We want the share of Se replaced by S that brings the density of Sc2Ge2Se5 (P-3m1) to 3.4 g/cm³, give or take 0.1 g/cm³. Calculations with rVV10, run in the unnamed plane-wave code, are used to find it. We can run at 0, 40, 60, 80 and 100 % and at no other settings.

A first calculation at 80 % comes out at 3.7 g/cm³. Too high so far. A second run at 60 % is needed to see which way to move. Result: 4.0 g/cm³.

The last step went the wrong way, so the next run is at 100 %, on the other side. It gives 3.4 g/cm³. This meets the target of 3.4 g/cm³ to within the tolerance, and the search ends.